Screening crystals that contain nitrogen for a target minimum direct gap

The question is which of 14 crystals that contain nitrogen has a minimum direct gap of 1.48 eV, within 0.20 eV. The minimum direct gap is calculated one candidate at a time with RPBE in ABINIT. The atomic positions and cell shapes were taken from a prior PBEsol relaxation. Below, the candidates are listed with their known mean atomic mass.

```
candidate,structure,mean atomic mass (u)
InAlN2,R3m,42.45
Al3InN4,P3m1,31.47
Sc3InN4,P-6m2,38.21
ScAlN2,R3m,24.99
Ga3InN4,P3m1,47.50
Ca3SbN,Pm-3m,51.20
AlBN2,R3m,16.45
GaAlN2,R3m,31.18
Y2Sc3InN6,P3m1,42.63
MgZnSi2N4,Pc,25.24
Sr3SbN,Pm-3m,79.73
Y2Sc5GaN8,P4/mmm,36.52
Y2Sc3GaN6,P3m1,38.87
Si3N4,P6_3/m,20.04
```

Earlier results indicate a rule for crystals that contain nitrogen. Those with a higher mean atomic mass mostly show a smaller minimum direct gap. The search relies on this rule. The calculation for Y2Sc3GaN6 comes first. It yields 1.14 eV. The result falls short of the target. So we choose Y2Sc5GaN8, whose mean atomic mass is lower at 36.52 u. Its result is 0.21 eV. For Y2Sc5GaN8, the result went the wrong way. The mean atomic mass alone does not determine the outcome. To bring the result up, ScAlN2 was tried, having a lower mean atomic mass of 24.99 u. It gives 3.27 eV. A straight line through the last two results puts the target at a mean atomic mass of about 31.73 u. Of the crystals left, Al3InN4 comes nearest with 31.47 u, and it gives 1.56 eV. This crystal fulfils the target of 1.48 eV. The search is complete.